Using LDA in SIESTA, we searched for the pressure at which the lattice parameter a of AgSbPCl (Amm2) came to 3.946 Å, within 0.003 Å. Calculations could be done only for the settings 0, 1.5, 3 and 4.5 GPa, and no values between or beyond these were available.

I started at 3 GPa, which gave 3.900 Å.

At this point the value was too low. From physics, pressure usually shortens the lattice parameters. Following this, 0 GPa was run next and gave 3.945 Å.

This was within the tolerance of the target, so the search ended.